## Search for the share of Si replaced by Ge that gives SiO2 (P4_2/mnm) the wanted electronic permittivity

For SiO2 (P4_2/mnm), the share of Si replaced by Ge was sought at which the calculated electronic permittivity equals 3.40 within 0.04. All runs used LDA in VASP 6.6.1. Runs are restricted to 0, 25, 50, 75 and 100 %.

The first run, at 50 %, gives 3.80. To see which way to move from a value that is too high, the setting is changed to 0 %, where the result is 3.42. With 3.42 at 0 %, the target is met after two runs.